We look among 14 crystals of two elements for one with a mean nearest-neighbour distance of 2.42 Å, within 0.04 Å. The mean nearest-neighbour distance is calculated with RPBE in SIESTA, one candidate after another.

For every candidate we already know the mean atomic mass, as given in the following table.

```
candidate           mean atomic mass (u)
Mg3Cd (P6_3/mmc)                      46
Hf2Cu (I4/mmm)                       140
SiO2 (fluorite)                       20
NbIr3 (Cu3Au type)                   167
SnC (zinc blende)                     65
RuW (P4/mmm)                         142
ZrH2 (I4/mmm)                         31
SiC (zinc blende)                     20
SnO2 (I-42d)                          50
LuN (rock salt)                       94
LaAl4 (I4/mmm)                        49
CO2 (I-42d)                           15
CoSi2 (fluorite)                      38
NiO (R-3m)                            37
```

We know from earlier results that, within crystals of two elements, a higher mean atomic mass usually comes with a larger mean nearest-neighbour distance, and we let this guide the choice.

The search opens with NbIr3, which gives 2.78 Å. To bring the value down, the next candidate is Hf2Cu, with a lower mean atomic mass, namely 140 u. Its result is 2.88 Å. For Hf2Cu the value has moved the wrong way, although the mean atomic mass suggested otherwise. This is a reminder that the mean atomic mass is only a rough guide, and the search continues. We are above the target, so a crystal with a lower mean atomic mass comes next. For SnC, with 65 u, the value is 2.23 Å. A linear estimate based on the last two points places the target at a mean atomic mass of roughly 87 u. We therefore calculate LuN, whose mean atomic mass of 94 u is closest, and obtain 2.40 Å. The result agrees with the target within the tolerance, so the search ends with this crystal.